At which biaxial strain in the (11-20) plane does the extinction coefficient at 193 nm of Mg5HgSe2S4 (P3m1) come to 1.53, within a tolerance of 0.01? To answer this, a series of r2SCAN calculations was run in VASP 6.6.1. Calculations are available only at -4.5, -3, -1.5 and 0 %, so the answer can be given only in terms of these settings.

A first calculation at 0 % gives a value of 1.61. The opening run used a setting at the limit of the range, and its value turned out to be too high. This left only one side of the range open, so the search moved on to -1.5 %, where the value was 1.58. A linear estimate from the two latest runs gives about -4.0 % for the target, and the nearest available setting, -4.5 %, produces 1.49. Drawing a straight line through the two most recent runs places the target at roughly -3.2 %, so the next run is made at the nearest available setting, -3 %, and gives 1.53. Since this agrees with the target of 1.53 within the tolerance, no further runs are needed.

For reference, the table that follows lists every run discussed so far, arranged in the sequence in which it was performed.

| strain (%) | extinction coefficient at 193 nm |
|---|---|
| 0 | 1.61 |
| -1.5 | 1.58 |
| -4.5 | 1.49 |
| -3 | 1.53 |